Searching among crystals of space group P4/mmm for a target volume per atom

The aim is to find which of 14 crystals of space group P4/mmm has a volume per atom of 23.28 Å³, within 0.70 Å³. The volume per atom is calculated for one candidate at a time with PBE in VASP. The mean atomic mass is already known for each candidate and is listed in the table below.

| candidate | mean atomic mass (u) |
|---|---|
| DyMgF | 68.6 |
| SiBN | 17.6 |
| Sc2B5F | 20.4 |
| ScTiTe3 | 95.1 |
| Zr3W4Se | 136.0 |
| TaSnO | 105.2 |
| ZnAuF3 | 63.9 |
| AlB2As3 | 45.6 |
| Sn5As3 | 102.3 |
| Al4NiPt3 | 94.0 |
| LiNb3P | 63.3 |
| AlTe2 | 94.1 |
| TaAl5Au | 73.3 |
| ZrPb2O3 | 92.3 |

The next candidate was chosen using a trend from earlier results for crystals of space group P4/mmm: a higher mean atomic mass mostly goes with a larger volume per atom. The first candidate is SiBN, and its volume per atom comes out as 9.81 Å³. The value lies below the target. The next candidate, ScTiTe3, has a higher mean atomic mass of 95.1 u and gives 29.43 Å³. The last two results give a linear estimate of about 70.8 u for the mean atomic mass. Among the candidates left, DyMgF is closest with 68.6 u, and its result is 22.90 Å³. The search stopped here, since this crystal gives the required value within the tolerance.